# Matching a set density within crystals that contain oxygen

Which of these 10 crystals that contain oxygen has a density of 5.83 g/cm³, within 0.10 g/cm³? We find out by calculating one candidate after another with LDA in CP2K.

Each candidate with its mean atomic mass, which we already have:

\begin{tabular}{lrr}
\hline
candidate & structure & mean atomic mass (u) \\
\hline
PbTiO3 & P4mm & 61 \\
KNa2CuO2 & I4mm & 30 \\
KTl2AsO4 & I-42m & 73 \\
CuO & P4\_2/mmc & 40 \\
ZnIn2O4 & spinel & 51 \\
Y2O3 & P-3m1 & 45 \\
Ga2CdSnO6 & P-6m2 & 47 \\
Ti2GeO6 & C222 & 29 \\
VGaO4 & Cmmm & 31 \\
ZrO2 & CdI2 type & 41 \\
\hline
\end{tabular}

The choice is guided by earlier results for crystals that contain oxygen, in which a higher mean atomic mass mostly meant a higher density.

The first crystal calculated is ZnIn2O4. Result: 6.83 g/cm³. Above target. Next is ZrO2, with a lower mean atomic mass of 41 u. Result: 5.07 g/cm³. A straight line through the last two results puts the target at a mean atomic mass of about 45 u. Of the candidates left, Y2O3 comes nearest, at 45 u, and gives 5.84 g/cm³. This is the crystal that was sought, with a value matching 5.83 g/cm³.